Control of the Fermi velocity of VWN2 (Pmm2) by the strain along [001] under uniaxial stress

The aim is to find the strain along [001] under uniaxial stress that brings the Fermi velocity of VWN2 (Pmm2) to 3.961 ×10⁵ m/s within 0.009 ×10⁵ m/s. We calculate this with PBE in GPAW. We compute this quantity only at -2.4, -1.6, -0.8 and 0 %.

We start at 0 % and obtain 3.775 ×10⁵ m/s. Because the first run sits at an extreme setting and its value falls short of the target, every remaining candidate lies on one side. The next run uses -0.8 % and yields 3.834 ×10⁵ m/s.

A linear estimate from the last two runs puts the target near -2.52 %, so we run at -2.4 %, the closest available setting, and obtain 3.956 ×10⁵ m/s. This result lies within the tolerance, and the search ends.